# Matching a target band gap within a set of crystals that contain zinc

Among 13 crystals that contain zinc, the goal is a band gap of 1.4 eV, within 0.2 eV. Candidates are calculated individually with PBEsol+D3(BJ) using GPAW 26.7.0. Before these calculations, the structures had been relaxed with a different method, PBE.

The table below lists the mean atomic mass of each candidate, which is known in advance.

<table>
<tr><th>candidate</th><th>structure</th><th>mean atomic mass (u)</th></tr>
<tr><td>ZnGeP2</td><td>I-42d</td><td>50</td></tr>
<tr><td>ZnCdSeS</td><td>R3m</td><td>72</td></tr>
<tr><td>Zn3CdO4</td><td>Cm</td><td>47</td></tr>
<tr><td>ZnCdSeS</td><td>P3m1</td><td>72</td></tr>
<tr><td>Mg3Zn2CdO6</td><td>Cm</td><td>34</td></tr>
<tr><td>Ba2ZnB6O12</td><td>R-3</td><td>28</td></tr>
<tr><td>MgZnGe2O6</td><td>R3</td><td>33</td></tr>
<tr><td>Zn2TeSe</td><td>P-4m2</td><td>84</td></tr>
<tr><td>Cu2ZnSnSe4</td><td>I-4</td><td>78</td></tr>
<tr><td>ZnAl6SiN8</td><td>Pm</td><td>23</td></tr>
<tr><td>Zn2Hg2SeS3</td><td>Pmm2</td><td>88</td></tr>
<tr><td>Zn4TeSe3</td><td>P-43m</td><td>78</td></tr>
<tr><td>MgZnAl4O8</td><td>F-43m</td><td>23</td></tr>
</table>

Among crystals that contain zinc, the earlier results show a trend: a higher mean atomic mass mostly comes with a smaller band gap. This tells us where to look. Starting with ZnAl6SiN8, the calculated band gap is 3.3 eV. Too high, so the next choice is ZnGeP2, whose mean atomic mass is higher at 50 u. The result is 1.1 eV. Drawing a straight line through the last two points, the target corresponds to a mean atomic mass near 46 u. The nearest remaining crystal is Zn3CdO4 (47 u), which gives 0.3 eV. For Zn3CdO4 the result moved away from the target, which shows that the mean atomic mass alone is not a reliable guide. Since the result is too low, I moved to a crystal with a lower mean atomic mass, namely Ba2ZnB6O12 (28 u), which gives 4.6 eV. Since the result is too high, I moved to a crystal with a higher mean atomic mass, namely Mg3Zn2CdO6 (34 u), which gives 1.3 eV. That is within tolerance, so this crystal is the answer to the search.